Screening crystals of space group Cm for a target volume per atom

To find a crystal among 16 crystals of space group Cm whose volume per atom equals 14.4 Å³ within 0.6 Å³, we calculated the volume per atom candidate by candidate using PBEsol in GPAW 26.7.0.

For all candidates, the mean atomic mass is available in advance and is summarized below.

| candidate | mean atomic mass (u) |
|---|---|
| Ge7Sn5 | 91.83 |
| Li4Al2Ga4GeSn | 46.00 |
| ZrSiGeN4 | 35.42 |
| YSc3AlN5 | 32.08 |
| AlB3As2P2 | 33.90 |
| Al3Ga2InTe6 | 91.73 |
| Rb2KNaS6 | 42.54 |
| Cs2Cu2Br3Cl3 | 73.90 |
| Pt3TeSe4S | 117.86 |
| AlGaIn8As10 | 88.22 |
| In2Ag2Si | 94.69 |
| Zn2SeS | 60.45 |
| Co2WSnO7 | 48.40 |
| Al4Sb3As | 68.52 |
| MgZnS2 | 38.45 |
| Ge2BiSbSe5 | 96.76 |

For crystals of space group Cm, a higher mean atomic mass has mostly been found alongside a larger volume per atom in earlier results, which informed the order in which candidates were examined. For the first candidate, Cs2Cu2Br3Cl3, we obtain a volume per atom of 27.9 Å³. This is above the target, so we turned to a crystal with a lower mean atomic mass, namely YSc3AlN5 (32.08 u), which gives 11.3 Å³. Going by a linear estimate through the last two results, the target lies at a mean atomic mass near 39.89 u. Among the remaining crystals, MgZnS2 is closest with 38.45 u, and it gives 20.9 Å³. A straight line through the last two results puts the target at a mean atomic mass of about 34.14 u. Of those left, AlB3As2P2 comes nearest (33.90 u), and it gives 14.6 Å³. Its value matches the target of 14.4 Å³ within the tolerance, so this is the crystal that was sought.